At which biaxial strain in the (10-10) plane does the mean nearest-neighbour distance of AlGaCu2O4 (P-3m1) reach 1.8614 Å, within 0.0020 Å? We answer this with PBE calculations in VASP. The search is limited to -2.4, -1.6, -0.8 and 0 %. Runs at other settings are not possible.

Starting at 0 % yields 1.9018 Å. So far the result is too high. We know that stretching a crystal usually moves its atoms apart. This points to -0.8 %, which gives 1.8884 Å.

A linear estimate from the last two runs points to about -2.41 %. We run the nearest setting, -2.4 %, and get 1.8625 Å. That is close enough to 1.8614 Å. The search stops after three runs.

Below is the full list of runs, in the order they were made.

| strain (%) | mean nearest-neighbour distance (Å) |
|---|---|
| 0 | 1.9018 |
| -0.8 | 1.8884 |
| -2.4 | 1.8625 |